To find which of 12 crystals that contain arsenic reaches a minimum direct gap of 2.025 eV within 0.070 eV, the candidates are calculated one by one with PBE+D3 in VASP. Relaxed structures were taken from a prior step with PBE.

The mean atomic mass is already known for every candidate and is listed below.

| candidate | structure | mean atomic mass (u) |
|---|---|---|
| Al3As2P | P3m1 | 43.63 |
| Al6Sb3As2P | P31m | 59.00 |
| AlGa2As3 | P3m1 | 65.20 |
| AlIn3As2P2 | R3m | 72.90 |
| AlGaInAs3 | Imm2 | 72.72 |
| Al2AsP | P-4m2 | 39.96 |
| Al2InAs2P | Imm2 | 58.27 |
| In5AsP4 | I-4m2 | 77.29 |
| AgHgAsS3 | Cc | 79.93 |
| Ga5AsP4 | I-4m2 | 54.74 |
| Al2AsP | R3m | 39.96 |
| Al5AsP4 | I-4m2 | 33.37 |

Within crystals that contain arsenic, earlier results show that the minimum direct gap is mostly smaller where the mean atomic mass is higher. This tendency guides the selection.

1. A first calculation for Ga5AsP4 yields 1.251 eV.
2. To bring the value up, the next candidate is Al2AsP (R3m), whose mean atomic mass is lower at 39.96 u. The result is 2.096 eV.
3. Next comes Al3As2P, chosen for its higher mean atomic mass of 43.63 u because the last result was too high, and it yields 1.998 eV.

Here the tolerance is met, and this crystal is the one that was looked for.